## Search for the share of V replaced by Nb that gives V3Ni (Pm-3n) a target Debye temperature

The search concerns V3Ni (Pm-3n): which share of V replaced by Nb gives a Debye temperature of 416 K, within 2 K? It is carried out with PBEsol in the unnamed code. Calculations are possible at 0, 16.7, 66.7, 83.3 and 100 % and at no other setting.

The first run is made at 83.3 %. Result: 422 K. Too high. Since one run does not show which way to go, 66.7 % is tried next and gives 437 K. The direction was wrong. A run on the other side, at 100 %, gives 411 K. The results of 83.3 % and 100 %, two neighbouring settings, lie on either side of 416 K. Neither is within the tolerance, so no setting is found. The nearer result is that of 100 %, 411 K. Interpolating linearly gives an estimate of about 92 %.